This section finds the strain along [110] under uniaxial stress that gives Pb2Sb2O7 (Fd-3m) a transverse strain of -0.59 %. The tolerance is 0.06 %. PET-OMAD-S calculations in UPET are used. The available settings are -2, -1, +1 and +2 %. No other settings can be run.

We start at -2 %. The result is 0.58 %.

The value so far is too high. Since a crystal that is stretched in one direction usually shrinks across it, the next setting is -1 %. It gives 0.29 %.

From a straight line through the last two points, the target lies at about +2.0 %. The run at +2 % gives -0.56 %.

This is within the tolerance, so the search ends.